For Sc2Ge2Te3S2 (Cm), the aim is to find the pressure at which the lattice parameter b comes to 5.569 Å, within 0.008 Å, using WC calculations in SIESTA. Only the settings 0, 1.5, 3 and 6 GPa were available for the runs.

The first run, at 1.5 GPa, gives 5.609 Å. It is known that pressure usually shortens the lattice parameters. With the present value too high, the next run therefore uses 3 GPa, which yields 5.568 Å. Since this result is close enough to the target of 5.569 Å, the search ends. An interpolation between the runs puts exactly 5.569 Å at about 2.96 GPa.